**Finding the biaxial strain in the (001) plane that gives Pb2SeS (P4/nmm) a set mean nearest-neighbour distance**

Task: find the biaxial strain in the (001) plane at which the mean nearest-neighbour distance of Pb2SeS (P4/nmm) reaches 2.9366 Å within 0.0010 Å, using PBEsol calculations in VASP. Only the settings -1.5, -0.75, 0, +0.75 and +1.5 % are available for runs.

First, at 0 %, the result is 2.9566 Å.

So far the value is too high, and stretching a crystal usually moves its atoms apart. This points to −1.5 %, giving 2.9359 Å.

This matches 2.9366 Å within the tolerance. The search ends after two runs.